At which share of F replaced by Br does the longitudinal speed of sound of RbF (rock salt) come to 3.14 km/s, within 0.04 km/s? We answer this with PBEsol calculations in Quantum ESPRESSO 7.5. Calculations are available only at 0, 25, 50, 75 and 100 %.

A first run at 0 % returns 3.50 km/s.
Because the first run, at the end of the range, produced a value above the target, the search continued on the only side left. The run at 25 % gave 3.13 km/s.
This result lies within the tolerance, which ends the search after two runs.